We go through 12 films that contain oxygen one at a time, computing the electron affinity with PBEsol in VASP, until one lands within 0.1 eV of 4.1 eV.

Earlier calculations supply the band gap of the candidates. They appear in the following table.

<table>
<tr><th>candidate</th><th>crystal structure</th><th>film</th><th>band gap (eV)</th></tr>
<tr><td>HfTiO4(100)</td><td>Pmn2_1</td><td>3.9 Å</td><td>4.3</td></tr>
<tr><td>SiSnSeO3(010)</td><td>–</td><td>9 Å, Se at the surface</td><td>0.7</td></tr>
<tr><td>LaCuSeO(100)</td><td>P4/nmm</td><td>4.0 Å</td><td>1.1</td></tr>
<tr><td>Zr2N2O(001)</td><td>Pnma</td><td>4.2 Å</td><td>1.0</td></tr>
<tr><td>Si6As2N4O3(010)</td><td>–</td><td>8 Å, As at the surface</td><td>0.8</td></tr>
<tr><td>LaMg2TaO6(11-20)</td><td>R-3</td><td>11.1 Å</td><td>3.8</td></tr>
<tr><td>LaTaO4(110)</td><td>Cmc2_1</td><td>11.4 Å</td><td>3.9</td></tr>
<tr><td>SbPO4(010)</td><td>P2_1/m</td><td>10.9 Å</td><td>3.5</td></tr>
<tr><td>LaGaO3(11-20)</td><td>R-3c</td><td>8.3 Å</td><td>2.7</td></tr>
<tr><td>LiGaO2(11-20)</td><td>R-3m</td><td>8.7 Å</td><td>2.6</td></tr>
<tr><td>SnO2(001)</td><td>Pbcn</td><td>13.1 Å</td><td>0.6</td></tr>
<tr><td>MgSnO3(0001)</td><td>R-3</td><td>4.7 Å</td><td>3.2</td></tr>
</table>

For films that contain oxygen, earlier results link a larger band gap to a smaller electron affinity in most cases. That guides which candidate comes next.

We begin the search at LaTaO4(110), which yields 1.8 eV. Below target, so a smaller band gap is next: LaCuSeO(100) (1.1 eV) gives 2.9 eV. Since the value is too low, we try SnO2(001), which has a smaller band gap (0.6 eV). Result: 6.8 eV. Above target, so a larger band gap is next: Zr2N2O(001) (1.0 eV) gives 3.3 eV. The linear estimate from the last two results points to a band gap near 0.9 eV. The closest remaining candidate is Si6As2N4O3(010), at 0.8 eV. Result: 4.1 eV. That matches 4.1 eV, and the search ends with this crystal after five runs.